## The band gap of Ga3As2P (Cc) as a function of biaxial strain in the (010) plane: locating a target value

Using GLLB-SC in GPAW, we search for the biaxial strain in the (010) plane at which the band gap of Ga3As2P (Cc) equals 1.43 eV, give or take 0.03 eV. The crystal structures had been relaxed beforehand with a different method, r2SCAN. Since calculations could be done at 0, +0.75, +1.5 and +2.25 % only, the question must be answered among these values.

At 0 %, the starting point, the result is 1.61 eV. The first run used a setting at the end of the available range, and its result was too high. Only settings on one side therefore remain, and the next to try is +1.5 %, which gives 1.26 eV.

The linear estimate from the last two runs is about +0.77 %. The nearest setting we can use is +0.75 %, giving 1.45 eV. With 1.45 eV at +0.75 %, the target of 1.43 eV is met, after three runs.